### Search for the pressure that sets the lattice parameter c of BaSnSO2 (P4/mmm)

For BaSnSO2 (P4/mmm), the pressure is sought at which the lattice parameter c equals 4.87 Å to within 0.01 Å. Each run uses PBEsol in VASP. The available settings are limited to 0, 2.5, 5 and 10 GPa.

We start at 0 GPa, which gives 4.97 Å. Given that pressure usually shortens the lattice parameters and that the present value is too high, the next run uses 2.5 GPa. Its result is 4.91 Å. A linear estimate from the last two runs places the target near 4.2 GPa. The closest setting that can be run is 5 GPa, and it gives 4.87 Å. This meets the target of 4.87 Å within the tolerance, and no further runs are needed.